Here we want to know what pressure brings the lattice parameter c of Cd4Te3Se (R3m) to 43.96 Å, within a tolerance of 0.08 Å. Each step is a calculation with PET-OMat-S+D3(BJ) using UPET. Before you choose, check which settings are available. The calculations exist only for 0, 2, 4 and 6 GPa.

The first calculation, at 0 GPa, gives 44.54 Å.

So far the value is too high. Since pressure usually shortens the lattice parameters, the next setting should lie on the side this points to, so we try 2 GPa. It gives 43.92 Å.

Since this lies within the tolerance, no further runs are needed.

If we interpolate between the runs, the setting for exactly 43.96 Å comes out at about 1.87 GPa.